Of 14 crystals of the CsCl type, I want the one whose mean nearest-neighbour distance is 2.5275 Å, within 0.0200 Å. Calculations with PBEsol in CP2K 2026.2 are done for one candidate at a time. Each candidate's mean atomic mass is already available and appears in the table below.

| candidate | mean atomic mass (u) |
|---|---|
| ScCu | 54.25 |
| AlRh | 64.95 |
| IrPb | 199.71 |
| ScAg | 76.41 |
| LuZn | 120.17 |
| ScIr | 118.59 |
| MgRh | 63.61 |
| ScAu | 120.96 |
| MgIn | 69.56 |
| AlRu | 64.03 |
| GaFe | 62.78 |
| TiFe | 51.86 |
| AlPd | 66.70 |
| YIn | 101.86 |

Among crystals of the CsCl type, the mean atomic mass and the mean nearest-neighbour distance have mostly risen together in earlier results: where the mean atomic mass is higher, the mean nearest-neighbour distance is usually larger. The search uses this as a guide. I start with IrPb, which gives 2.9451 Å. That is too high, so the next candidate should have a lower mean atomic mass: ScAu, with 120.96 u. It gives 2.9027 Å. Above target. The next choice is ScCu, with a lower mean atomic mass of 54.25 u, giving 2.7816 Å. The result is above the target. I turn to a crystal with a lower mean atomic mass, TiFe (51.86 u), which gives 2.5282 Å. With this, the crystal that meets the target of 2.5275 Å is found, and the search ends.